The target is a lattice parameter a of 5.40 Å for CdF2 (fluorite), with a tolerance of 0.02 Å. The setting to be varied is the share of F replaced by H. All runs use r2SCAN in the unnamed code. Calculations are available only at the following settings: 0, 25, 62.5, 75 and 100 %.

At 62.5 %, the starting point, the value is 5.23 Å. So far the value is too low. To learn which way to go, we calculate at 100 % as well. This gives 5.05 Å. The last two runs define a straight line. It meets the target at roughly 27 %. The closest setting available is 25 %, with a result of 5.35 Å. The value approached the target without reaching it. We therefore go on to 0 %, which yields 5.39 Å. This is within the tolerance. No further run is needed.